Runs with SevenNet-0 in SevenNet 0.13.0 determine at which share of Na replaced by K the lattice parameter a of Na3P (P6_3/mmc) comes to 5.25 Å, within 0.04 Å. The settings open to calculation are 0, 16.7, 66.7, 83.3 and 100 %, and no others.

A first run at 66.7 % yields 5.60 Å. This is too high, and one run does not show which way to go. A second run at 100 % gives 5.70 Å. That step went the wrong way. Reversing to 0 % gives 4.97 Å. Taking the last two runs as a straight line, the target falls at about 38 %. The closest setting available, 16.7 %, yields 5.23 Å. This is within the tolerance. The search is complete after four runs.